Finding the strain along [1-100] under uniaxial stress that gives Ga3Sb2As (P3m1) a chosen mean nearest-neighbour distance

The strain along [1-100] under uniaxial stress is varied until the mean nearest-neighbour distance of Ga3Sb2As (P3m1), calculated with PET-MAD-S 1.6 in UPET 0.3.1, lies within 0.0004 Å of 2.5590 Å. Calculations are available only at 0, +1.2, +2.4 and +3.6 %.

A first run at +1.2 % yields 2.5563 Å.

So far the result is too low, and stretching a crystal usually moves its atoms apart. The search therefore continues with +3.6 %, giving 2.5625 Å.

By a straight line through the last two points the target lies at about +2.2 %. The run at +2.4 %, nearest to it, gives 2.5592 Å.

The result is within the tolerance, and no further run is needed.